Here is how I searched 17 crystals that contain gallium for an effective hole mass of 0.492 mₑ, to within 0.040 mₑ. Each candidate was calculated separately with GLLB-SC in GPAW 26.7.0. The structures themselves come from an earlier relaxation with PBE. For each candidate, the minimum direct gap is known from calculations done before:

| candidate | minimum direct gap (eV) |
|---|---|
| Al5GaN6 (P3m1) | 5.23 |
| Ga3InN4 (Pc) | 1.89 |
| GaP (zinc blende) | 2.69 |
| AlGa5P6 (Cm) | 2.72 |
| AlGaO3 (Cm) | 5.63 |
| Sc2GaN3 (C2/m) | 2.65 |
| YAl3Ga2N6 (P3m1) | 3.66 |
| Ga3As2P (Cm) | 1.17 |
| AlGaBN3 (P3m1) | 4.91 |
| Ga2Se3 (Cc) | 2.01 |
| GaInN2 (P3m1) | 0.85 |
| Ga3AlN4 (Pm) | 3.62 |
| Al7GaN8 (P3m1) | 5.30 |
| Al2GaP3 (Cc) | 3.11 |
| GaCuPCl (I2_12_12_1) | 2.23 |
| Ga2B3P2N3 (Cm) | 2.47 |
| GaBP2 (P3m1) | 1.37 |

For crystals that contain gallium, previous results suggest that a larger minimum direct gap tends to mean a larger effective hole mass, and I picked candidates accordingly.

1. I started with Al2GaP3, whose effective hole mass came out at 0.342 mₑ.
2. As the last result was too low, the search moved to a larger minimum direct gap and took Ga3AlN4 (3.62 eV), giving 0.473 mₑ.

So this one fits, and I did not need to look further.